Screening crystals that contain calcium for a set value of shear modulus

The goal is a crystal with a shear modulus of 36.57 GPa, within 2.00 GPa, from among 13 crystals that contain calcium. Each candidate is computed separately using PBEsol in VASP.

For each candidate, the volume per atom is already available from previous calculations.

```
candidate	volume per atom (Å³)
Ca3PbS4 (Pm-3m)	23.36
Ca3SbCl3 (Pm-3m)	29.17
CaPd2P2 (I4/mmm)	16.30
CaFeH3 (cubic perovskite)	8.33
Ca4Bi2O (I4/mmm)	25.80
Ca4SO3 (Pm-3m)	16.19
SrCa2Se3 (P-3m1)	26.81
CaPbTe2 (R-3m)	32.64
Ca6Si2SO (C2/m)	23.67
CaH2 (Pnma)	11.42
CaAlSiH (P3m1)	16.78
CaZn2CdO4 (Amm2)	14.79
CaCu2Si2 (Fmmm)	15.80
```

For crystals that contain calcium, earlier results indicate that the shear modulus is mostly lower where the volume per atom is larger. This serves as a guide.

1. The calculation for CaPd2P2, the first candidate, yields 52.59 GPa.
2. To bring the value down, a candidate with a larger volume per atom is taken: Ca3PbS4, at 23.36 Å³. The result is 37.15 GPa.

The result matches the target of 36.57 GPa within the tolerance. This crystal is the one looked for.